Looking through crystals that contain oxygen for a given density

I want to find which of 10 crystals that contain oxygen has a density of 2.40 g/cm³, within 0.06 g/cm³. I calculate the density one candidate at a time with SevenNet-l3i5+D3(BJ) in SevenNet.

Each candidate is listed with its mean atomic mass, known beforehand.

```
candidate      structure  mean atomic mass (u)
ScAgO2              R-3m                 46.21
BaCaSn2O6         P4/mmm                 51.08
MgZnCdO3          P2_1/m                 41.68
LaYTa2O8              C2                 59.81
LuScO3              R-3c                 53.58
HfGeO4              P2/c                 52.52
Sc2TaNbGe4O16         C2                 37.93
RbLiTaNbO6           R3m                 46.23
Sn3PbO4             I4mm                 78.42
SiO2              P6_222                 20.03
```

I rely on a trend seen in earlier results for crystals that contain oxygen: those with a higher mean atomic mass mostly have a higher density.

For LaYTa2O8, the first candidate, I get 7.59 g/cm³. To bring the value down I go to a lower mean atomic mass: Sc2TaNbGe4O16 at 37.93 u gives 6.19 g/cm³. The result is too high. Next is SiO2, whose mean atomic mass is lower at 20.03 u, and it gives 2.40 g/cm³. This is the crystal I was looking for.